### A crystal with a chosen band gap, picked from crystals of space group P-43m

Search over 12 crystals of space group P-43m for a band gap of 0.852 eV, within 0.050 eV. Method: LDA. Program: Quantum ESPRESSO 7.5. One candidate per run. The crystal structures come from an earlier relaxation with PBEsol. For every candidate, the mean atomic mass is already known. It is listed below.

```
candidate  mean atomic mass (u)
ZnCd3Se4                     90
ZnCd3Te4                    114
Al4As3P                      45
Mg3CdS4                      39
In4Sb3As                    112
CdSn3Te4                    122
ZnCd3S4                      66
Al4AsP3                      34
AlIn3N4                      53
Ga3BP4                       43
AlB3P4                       23
GaIn3N4                      59
```

For crystals of space group P-43m, earlier results indicate that the band gap is mostly smaller where the mean atomic mass is higher. The search uses this to decide which candidate to try.

The search starts with GaIn3N4. The result is 0.000 eV. That is too low. So the next candidate has a lower mean atomic mass: AlB3P4, with 23 u. It gives 0.837 eV. This crystal meets the target. Done.